### Picking a crystal by its minimum optical phonon frequency among crystals of space group Cm that contain nitrogen

Which of these 11 crystals of space group Cm that contain nitrogen has a minimum optical phonon frequency of 289 cm⁻¹, within 4 cm⁻¹? We calculate the minimum optical phonon frequency one candidate at a time with PBEsol in Quantum ESPRESSO. We already have the volume per atom for all candidates from earlier calculations. Here they are.

| candidate | volume per atom (Å³) |
|---|---|
| AlGaInN3 | 12.330 |
| Al2GaInN4 | 11.874 |
| SiGeN2O | 12.824 |
| YSc2AlN4 | 11.400 |
| YSc2InN4 | 12.304 |
| B4PN3 | 7.270 |
| Sc2AlInN4 | 10.817 |
| Al3InN4 | 11.622 |
| YAl3N4 | 12.185 |
| KNO2 | 18.294 |
| AlGa2P2N | 16.747 |

For crystals of space group Cm that contain nitrogen, earlier results point to a pattern: when the volume per atom is larger, the minimum optical phonon frequency is mostly lower. We choose candidates with that in mind.

For YSc2AlN4, the first candidate, the minimum optical phonon frequency is 179 cm⁻¹.

Too low. We move to a smaller volume per atom and take B4PN3, with 7.270 Å³, which gives 290 cm⁻¹.

B4PN3 meets the target with 290 cm⁻¹, after two runs.